Calculations with PBEsol in VASP were used to find the biaxial strain in the (010) plane at which the volume per atom of Ru2SiGe (P2_1) came to 13.36 Å³, to within 0.02 Å³. Runs were available for -1.2, 0, +1.2 and +2.4 %, and only for these.

Starting at 0 %, the calculation returned 13.50 Å³. The value so far was too high. Because stretching a crystal usually gives it more volume, the next run used −1.2 %, which gave 13.37 Å³. The result lay within the tolerance of the target, so no further runs were made.